### Screening crystals that contain niobium for a given mean nearest-neighbour distance

This section searches 8 crystals that contain niobium for one with a mean nearest-neighbour distance of 2.2248 Å within 0.0200 Å. Each candidate's mean nearest-neighbour distance is calculated in turn with r2SCAN, using VASP. The mean atomic mass is already known for every candidate and is listed below.

| candidate | structure | mean atomic mass (u) |
|---|---|---|
| Ta3NbGa4O16 | C2 | 48.8 |
| TaNb3Sb2As2 | Cm | 106.6 |
| HfTiNb2C4 | R3m | 57.5 |
| TaNb4VC2N4 | Cm | 57.0 |
| Nb2CN | Fd-3m | 53.0 |
| ZrNbPd2Si4 | Pm | 63.7 |
| Nb2SiC | Pmmn | 56.5 |
| TiNbO4 | I4_1/a | 34.1 |

The choice is guided by earlier results for crystals that contain niobium, in which a higher mean atomic mass usually accompanies a larger mean nearest-neighbour distance. The search starts with ZrNbPd2Si4, which gives 2.5054 Å. This is too high, so a crystal with a lower mean atomic mass comes next: TiNbO4, whose mean atomic mass is 34.1 u. It gives 1.9117 Å. Drawing a straight line through the two latest results gives a mean atomic mass of about 49.7 u. Ta3NbGa4O16, with 48.8 u, is the nearest of those remaining and gives 1.9277 Å. Since the result is below the target, TaNb4VC2N4 is chosen next for its higher mean atomic mass of 57.0 u. Its result is 2.2056 Å. This is the crystal that was sought, and the search ends here.